**Tuning the density of ZrS2 (CdI2 type) by biaxial strain in the (0001) plane**

The aim is to find the biaxial strain in the (0001) plane at which ZrS2 (CdI2 type) has a density of 3.980 g/cm³ to within 0.006 g/cm³. Each run is a PBE+D3(BJ) calculation in GPAW 26.7.0. No settings other than -1.5, -1, -0.5 and 0 % can be run.

At 0 %, the first calculation yields 3.969 g/cm³. The search moves to -1 %, because the value is too low and stretching a crystal usually lowers its density. The result there is 4.034 g/cm³. The results at -1 % and 0 % bracket the target. A run at -0.5 %, in between, yields 4.001 g/cm³. The search ends without a match. The results at -0.5 % and 0 %, which are neighbours among the available settings, bracket 3.980 g/cm³, yet both fall outside the tolerance. 0 % comes closest, at 3.969 g/cm³. Linear interpolation puts the target near -0.17 %.